## The strain along [111] under uniaxial stress that brings GaN (zinc blende) to a chosen volume per atom

Which strain along [111] under uniaxial stress puts the volume per atom of GaN (zinc blende) at 11.82 Å³, allowing 0.02 Å³ either way? Runs with r2SCAN+D3(BJ) in GPAW provide the answer. Runs were possible at a fixed set of values, namely -1.5, 0, +1.5 and +3 %.

At +1.5 %, the first calculation yields 11.71 Å³.

So far the value is too low. Physics tells us that stretching a crystal usually gives it more volume. That points the search toward +3 %. The run there gives 11.82 Å³.

It lies within the tolerance of the target. No further run is needed.